### Which of the crystals of space group R-3c has the wanted minimum direct gap

We search among 12 crystals of space group R-3c for one with a minimum direct gap of 2.51 eV within 0.20 eV, computing one candidate after the other with HSEsol in VASP 6.6.1. The structures come from a prior relaxation with PBE. The mean atomic mass is known beforehand for every candidate, as the table shows.

\begin{tabular}{lr}
\hline
candidate & mean atomic mass (u) \\
\hline
AlH3 & 7.50 \\
In2S3 & 65.16 \\
YAlO3 & 32.78 \\
Ga2S3 & 47.13 \\
Ag3BSe3 & 81.62 \\
Rh2S3 & 60.40 \\
LaAlO3 & 42.78 \\
Cs4PbCl6 & 86.50 \\
In2O3 & 55.53 \\
CoCO3 & 23.79 \\
Al2O3 & 20.39 \\
MnCO3 & 22.99 \\
\hline
\end{tabular}

Earlier results on crystals of space group R-3c guide the search. In that group, crystals whose mean atomic mass is higher mostly have a smaller minimum direct gap.

MnCO3 comes first. Its minimum direct gap is 5.46 eV. We need a higher mean atomic mass and take In2O3, with 55.53 u. It returns 2.37 eV. This meets the target 2.51 eV, so this crystal is the one we look for. The search ends after two runs.